We search for the biaxial strain in the (0001) plane that brings the volume per atom of ZrSe2 (CdI2 type) to 23.61 Å³. The tolerance is 0.08 Å³. All runs use LDA in Quantum ESPRESSO. The settings available for runs are -1, 0, +1 and +2 %, and no others.

At 0 %, the first run yields 23.46 Å³.

The current value is too low. The next setting follows from physics, because stretching a crystal usually gives it more volume. We choose +2 %. It yields 24.22 Å³.

The results at 0 % and +2 % bracket the target. So we try +1 %, which lies between them. The result is 23.84 Å³.

Neither 0 % nor +1 % gives a result within the tolerance. Their results lie on either side of 23.61 Å³. Of the two, 0 % comes closer, with 23.46 Å³. A straight line through both results meets the target at about +0.4 %.